At which biaxial strain in the (001) plane does the maximum zone-centre phonon frequency without LO shift of InN (zinc blende) reach 464.69 cm⁻¹, within 2.00 cm⁻¹? PBEsol calculations in VASP 6.6.1 answer this. No setting other than -3, -2, -1 and 0 % can be run.

We start at 0 % and obtain 451.39 cm⁻¹.

The first run used an end setting of the range and its result was too low, so only settings on one side remain. The next is −1 %, which gives 463.97 cm⁻¹. The result is close enough to 464.69 cm⁻¹, and the search ends here.